**Setting the in-plane stress of Sc3Co2Ge3 (Cmcm) by adjusting the biaxial strain in the (001) plane**

Question: at which biaxial strain in the (001) plane does the in-plane stress of Sc3Co2Ge3 (Cmcm) reach -4.69 GPa, within 0.40 GPa? Calculations with r2SCAN in VASP answer it. Runs are possible only at -2, -1, +1 and +2 %.

A first run at +2 % yields 4.28 GPa. Because more stretching needs more tensile stress, a value that is too high points to +1 % as the next setting. It gives 2.22 GPa.

A straight line through the last two runs reaches the target at about -2.4 %. The nearest available setting, -2 %, gives -4.69 GPa. The result is within tolerance, which ends the search after three runs.

The runs described above are listed below in the order they were made.

```
strain (%)  in-plane stress (GPa)
2                            4.28
1                            2.22
-2                          -4.69
```